The density of MnFeCo3Ni3 (P4mm) depends on the biaxial strain in the (001) plane. Runs with PET-OMat-S in UPET are used to find where it comes to 8.472 g/cm³, within 0.010 g/cm³. Runs can only be done at 0, +1.2, +2.4 and +3.6 %. Nothing in between is available.

The first run, at 0 %, gives 8.680 g/cm³. The value so far is too high. Since stretching a crystal usually lowers its density, the next run moves to +1.2 %, which gives 8.597 g/cm³. The value moved toward the target without reaching it. Going further, to +3.6 %, gives 8.470 g/cm³. That is close enough to the target of 8.472 g/cm³, so the search stops here after three runs.